Searching crystals that contain antimony for a target band gap

I ask which of 15 crystals that contain antimony has a band gap of 0.797 eV, within 0.050 eV, and calculate the band gap one candidate at a time with r2SCAN in GPAW. The geometries come from an earlier relaxation with PBEsol, not from the method used for the properties.

Below, the candidates are listed with their mean atomic mass, which is already known.

```
candidate           mean atomic mass (u)
AlGa7Sb8 (Pmm2)                     93.1
In4Sb3As (P-43m)                   112.4
GaIn3Sb2As2 (Pmm2)                 100.9
GaSbAs2 (P-4m2)                     85.3
NiSb (NiAs type)                    90.2
Al2Ga2Sb3As (Fmm2)                  79.2
Na2BiSbO6 (R3)                      47.3
Zn3SbAs (Pm-3m)                     78.6
Ga3Sb3As2N4 (P3m1)                  65.0
Al3InSbAs3 (Cm)                     67.8
Ga4SbAsP2 (I-4)                     67.2
Ga2SbAs (P3m1)                      84.0
CsSbF6 (R-3)                        46.1
Al2SbP (R3m)                        51.7
Al4SbAsP2 (Pmm2)                    45.8
```

Earlier results for crystals that contain antimony show that those with a higher mean atomic mass mostly have a smaller band gap. I use this trend to guide the choice of the next candidate. The first candidate is Ga3Sb3As2N4, for which I obtain 0.000 eV. The result falls short of the target. I therefore choose Al2SbP, whose mean atomic mass is lower at 51.7 u, and obtain 0.811 eV. The value agrees with 0.797 eV within the tolerance, so this crystal is the answer to the search.